In this section I look for the strain along [001] under uniaxial stress that brings the mean nearest-neighbour distance of CaSn3 (Cu3Au type) to 3.337 Å, within 0.002 Å, with calculations done in UPET at the PET-OMat-S level. Only the settings 0, +1, +2 and +3 % were available for the runs.

The first run, at 0 %, gives 3.375 Å. Run one used an end setting and came out too high. That leaves settings on one side only. Next is +1 %, which gives 3.362 Å. The last two runs give a straight line that meets the target at roughly +2.9 %, and the run at the closest available setting, +3 %, gives 3.336 Å. This value is sufficiently close to the target, and so no further runs were needed.